Calculations with PBEsol in VASP 6.6.1 serve to find the biaxial strain in the (001) plane at which the density of YSc2N3 (I4/mmm) equals 4.847 g/cm³ within 0.009 g/cm³. No settings other than -0.8, 0, +0.8 and +1.6 % were accessible to the calculations.

Starting at 0 %, the result is 4.961 g/cm³.

It is known that stretching a crystal usually lowers its density. As the current value is too high, the next run uses +0.8 % and gives 4.902 g/cm³.

A linear estimate from the last two runs puts the target near +1.55 %. The closest setting available is +1.6 %, which gives 4.843 g/cm³.

With this value inside the tolerance, no further runs are needed.